Using PBEsol in SIESTA, I searched for the strain along [001] under uniaxial stress at which NbH2 (fluorite) has a maximum zone-centre phonon frequency without LO shift of 1294.47 cm⁻¹, within 1.00 cm⁻¹. Calculations are possible at -2.4, -1.2, 0, +1.2 and +2.4 % only, and at no other setting.

At 0 %, the first run gives 1302.51 cm⁻¹. That is too high, and one run does not show which way to go, so I made a second run at −2.4 %. It gives 1315.23 cm⁻¹.

A straight line through the last two runs reaches the target at about +1.5 %. The nearest setting available is +1.2 %, which gives 1301.09 cm⁻¹. Taking the last two runs and joining them by a straight line gives about +2.9 % for the target. Running +2.4 %, the closest available, gives 1294.87 cm⁻¹. With this result the search is finished, after four runs in total.